Here the biaxial strain in the (001) plane serves as the setting to be tuned. The goal is an elastic constant C12 of 158 GPa for GeO2 (rutile), within 2 GPa, as calculated with PBEsol in Quantum ESPRESSO. Runs could be carried out at 0, +0.5, +1 and +1.5 % and at no other setting.

The initial setting is 0 %. It gives 172 GPa. The first run was made at an extreme setting. Its result was too high. This left only the settings on one side as candidates. The next choice was +1 %, which gave 144 GPa. Drawing a straight line through the last two points places the target near +0.50 %. At +0.5 %, the nearest setting, the result is 158 GPa. With this result, the target of 158 GPa is met within the tolerance. The search is complete.

All runs are collected in the following table. They appear in the order in which they were carried out.

```
strain (%)  C12 (GPa)
0                 172
1                 144
0.5               158
```